Screening crystals of space group Cmcm for maximum atomic spin moment

Calculations with WC in SIESTA, carried out for one candidate at a time, are used to find which of 8 crystals of space group Cmcm has a maximum atomic spin moment of 0.9 μB within 0.1 μB. Before these calculations, the structures had been relaxed using PBEsol. Each candidate's density of states near the Fermi level has been determined in earlier calculations. The values are as follows.

| candidate | DOS within 0.2 eV of the Fermi level (states/eV per atom) |
|---|---|
| BaCoSO | 0.623 |
| LaCrGe2 | 0.578 |
| MnCu2Sn | 0.477 |
| FeHS2 | 0.623 |
| Co3SiGe | 0.612 |
| FeHO2 | 0.526 |
| Fe2CoPt | 0.784 |
| FeHSe2 | 0.774 |

Earlier results for crystals of space group Cmcm show that those with a higher density of states near the Fermi level mostly have a smaller maximum atomic spin moment. This trend guides the choice of candidates. The first candidate is BaCoSO, with a maximum atomic spin moment of 2.3 μB. Since the result is too high, FeHSe2 is chosen next for its higher density of states near the Fermi level (0.774 states/eV per atom). Its calculation yields 0.9 μB. With its result inside the tolerance, this crystal is the one sought, and no further candidates are examined.